**Finding the biaxial strain in the (001) plane that gives Be5Al4Fe2 (C2/m) a wanted volume per atom**

The task: find the biaxial strain in the (001) plane at which Be5Al4Fe2 (C2/m) has a volume per atom of 11.349 Å³, to within 0.020 Å³. Each run is a SevenNet-l3i5 calculation in SevenNet 0.13.0. Keep in mind that runs can be done at -3.6, -2.4, -1.2 and 0 % and nowhere in between.

A first run at −2.4 % gives 11.006 Å³. Because stretching a crystal usually gives it more volume, a value that is too low points to −1.2 %. That run gives 11.170 Å³.

From the last two runs, a linear estimate puts the target at about +0.1 %. At 0 %, the nearest available setting, the result is 11.339 Å³. That is close enough to the target of 11.349 Å³, and we are done after three runs.

All runs described so far are collected in the following table in the order of calculation.

\begin{tabular}{lr}
\hline
strain (\%) & volume per atom (Å³) \\
\hline
-2.4 & 11.006 \\
-1.2 & 11.170 \\
0 & 11.339 \\
\hline
\end{tabular}